The strain along [001] under uniaxial stress is varied until the minimum direct gap of SnSe (Cmcm) comes to 0.54 eV, within 0.01 eV. The runs use r2SCAN+rVV10 in VASP 6.6.1. The search is limited to the settings -1, 0, +1 and +2 %, since runs are possible there and nowhere else.

At +2 %, the first value is 0.64 eV. The first run used a setting at one end of the range, and its result was too high. Only settings on one side of it remain. The next run uses 0 % and gives 0.57 eV. Drawing a straight line through the last two results puts the target near −0.9 %. The next run is at −1 %, the nearest setting available, and gives 0.54 eV. That meets the target within the tolerance, so the search finishes with three runs.